We calculate the density of states near the Fermi level of BaSrRu2O6 (Fm-3m) with PBE in VASP at several values of the biaxial strain in the (001) plane until it equals 0.726 states/eV per atom within 0.002 states/eV per atom. Runs can be made at -4.5, -3, -1.5 and 0 % only.

The first run, at 0 %, gives 0.504 states/eV per atom.

Since the first run, at an end setting, already gave a value that is too low, only one side is left. Next: −3 %, giving 0.722 states/eV per atom.

The trend is right but too small, so −4.5 % follows and gives 0.726 states/eV per atom.

This lies within the tolerance. Done after three runs.